Which of the crystals of space group R3 that contain oxygen meets a set elastic constant C11

Which of 12 crystals of space group R3 that contain oxygen has an elastic constant C11 of 386 GPa, within 10 GPa? We calculate the elastic constant C11 one candidate at a time with MACE-MPA-0+D3(BJ) in MACE.

Below, each candidate is listed with its formation energy from earlier calculations.

| candidate | formation energy (eV/atom) |
|---|---|
| NaLiTa2O6 | -2.8721 |
| CsLiNb2O6 | -2.5825 |
| LuAl3O6 | -3.3575 |
| AlIn3O6 | -2.1233 |
| ScAl2Ga2In3O12 | -2.4411 |
| YAlGa2O6 | -2.7313 |
| Sc3Al2Ga2InO12 | -2.9326 |
| CsCdP3O6 | -1.8640 |
| TiPbBi2O6 | -1.8964 |
| LaSc2BiO6 | -3.1727 |
| ScBi3O6 | -1.9919 |
| CsCdAs3O6 | -1.4073 |

Earlier results for crystals of space group R3 that contain oxygen show that those with a higher formation energy mostly have a lower elastic constant C11. This guides the choice of candidates.

For LaSc2BiO6, the first candidate, the result is 254 GPa. With the result too low, we turn to LuAl3O6, which has a lower formation energy (-3.3575 eV/atom). Result: 379 GPa. The search is therefore over: this crystal meets 386 GPa.